The question is which of these 10 crystals that contain sulfur has an effective electron mass of 0.735 mₑ, within 0.020 mₑ. The effective electron mass is calculated with rev-vdW-DF2 in CP2K 2026.2, one candidate at a time. The crystal structures were relaxed with r2SCAN beforehand, and these calculations use those geometries.

For each candidate, the band gap from earlier calculations is as follows.

| candidate | band gap (eV) |
|---|---|
| Zn6Cd6Te2SeS9 (P31m) | 0.6 |
| Ba4ZrHf3S12 (P-1) | 1.2 |
| BaSnS2 (P2_1/c) | 1.7 |
| Ba4Zr3HfS12 (P-1) | 1.0 |
| MgSO4 (Cmcm) | 5.7 |
| BaHfS3 (Pnma) | 1.2 |
| TaCu3SeS3 (R3m) | 1.8 |
| BaTiAg2S4 (I222) | 0.3 |
| Zn6Cd6TeSe2S9 (P31m) | 0.8 |
| MgCd2HgS4 (I-42m) | 1.1 |

Earlier results for crystals that contain sulfur show that those with a larger band gap mostly have a larger effective electron mass. That guides the choice of the next candidate. The first candidate is Zn6Cd6Te2SeS9, with an effective electron mass of 0.108 mₑ. The last result lies below the target. Going to a larger band gap, the choice is TaCu3SeS3 with 1.8 eV, giving 1.177 mₑ. The last result lies above the target. Going to a smaller band gap, the choice is Zn6Cd6TeSe2S9 with 0.8 eV, giving 0.113 mₑ. Since the value falls short, a candidate with a larger band gap comes next. That is BaSnS2 (1.7 eV), which gives 0.731 mₑ. That matches the target within the tolerance, so the search stops with this crystal.